The search covers 11 crystals of three elements, looking for a formation energy of -2.7124 eV/atom within 0.0800 eV/atom, and each candidate is calculated individually with PBE in SIESTA.

The table below gives the mean atomic mass of each candidate, which is already available.

\begin{tabular}{lrr}
\hline
candidate & structure & mean atomic mass (u) \\
\hline
KInIr & half-Heusler & 115 \\
MnCoRh6 & P-6m2 & 91 \\
MgSiO3 & C2/c & 20 \\
Cu6GeSn & Pmm2 & 72 \\
FeCu2H6 & Fm-3m & 21 \\
Mn2ZnCd & P4/mmm & 72 \\
V3Al2Mo3 & Pmm2 & 62 \\
ZrSiGe2 & R3m & 66 \\
Zr2CN & Fd-3m & 52 \\
Ag6Si2B & P-62m & 79 \\
NiWGe & P4/nmm & 105 \\
\hline
\end{tabular}

The choice of candidates is guided by earlier results for crystals of three elements, in which a higher mean atomic mass has mostly gone together with a higher formation energy.

1. MnCoRh6 was calculated first and gives a formation energy of -0.0456 eV/atom.
2. That is too high, so the next candidate should have a mean atomic mass that is lower: MgSiO3, with 20 u. It gives -2.7330 eV/atom.

This is the one we were after, which ends the search after two runs.